Selection of a crystal by minimum direct gap from crystals of space group Cm

Among 12 crystals of space group Cm, the search looks for a minimum direct gap of 1.1 eV, allowing 0.1 eV. Each candidate is calculated separately with PBE in Quantum ESPRESSO. Known values of the formation energy, from previous calculations, for all candidates:

| candidate | formation energy (eV/atom) |
|---|---|
| Si6GeSn | 0.0851 |
| AlGa7As7P | -0.3632 |
| La2LuScO6 | -3.4438 |
| Sc2Al3BN6 | -1.2045 |
| Si2GeC5 | 0.2696 |
| Sc2Al3GaN6 | -1.1471 |
| Sc3AlO6 | -3.2901 |
| YSc2Al2N5 | -1.4264 |
| MgSn5O6 | -1.4263 |
| YSc2AlIn2N6 | -0.9600 |
| Zn3HgS4 | -0.6172 |
| CdSiGe2S5 | -0.2778 |

Among crystals of space group Cm, a higher formation energy has mostly gone with a smaller minimum direct gap in earlier results. The search uses this as a guide.

First, La2LuScO6 is calculated. Result: 3.4 eV. Since the value is above the target, the search moves to a higher formation energy. Zn3HgS4, at -0.6172 eV/atom, yields 1.1 eV. The search ends with this crystal.